**Crystals of space group Pa-3: identification of a crystal with a specified minimum optical phonon frequency**

Calculations with r2SCAN in VASP were performed for one candidate at a time, to identify which of 8 crystals of space group Pa-3 has a minimum optical phonon frequency of 113.4 cm⁻¹ within 7.0 cm⁻¹. The candidates and their mean nearest-neighbour distances, as obtained in earlier calculations, are as follows.

```
candidate  mean nearest-neighbour distance (Å)
NiAs2                                    2.387
AuSb2                                    2.794
CdO2                                     1.770
GaSb2                                    2.831
SnO2                                     2.082
FeS2                                     2.182
GeO2                                     1.921
SiO2                                     1.816
```

Among crystals of space group Pa-3, a larger mean nearest-neighbour distance has mostly gone with a lower minimum optical phonon frequency in earlier results, and the selection was made accordingly.

For FeS2, the first candidate, the calculated minimum optical phonon frequency is 218.8 cm⁻¹.

To lower the result, a candidate with a larger mean nearest-neighbour distance was selected: AuSb2, with 2.794 Å. It gives 45.9 cm⁻¹.

Too low. Moving to a smaller mean nearest-neighbour distance, the next candidate is NiAs2 (2.387 Å), which yields 109.5 cm⁻¹.

With this result within the tolerance, the search is complete. It required three runs.